# Finding the share of Al replaced by Ga that gives AlN (wurtzite) a chosen mean nearest-neighbour distance

Using PBEsol in the unnamed plane-wave code, we search for the share of Al replaced by Ga at which the mean nearest-neighbour distance of AlN (wurtzite) comes to 1.9058 Å, allowing a deviation of 0.0030 Å. The calculations cover only the settings 0, 33.3, 66.7, 83.3 and 100 %.

The first run, at 33.3 %, gives 1.8990 Å. We are below the target but cannot yet tell which way to move, so we calculate at 0 % as well. This gives 1.8915 Å. A straight line through the two latest runs meets the target near 63 %. The closest setting on offer is 66.7 %. It returns 1.9078 Å. The result is close enough to the target of 1.9058 Å, so no further run is needed.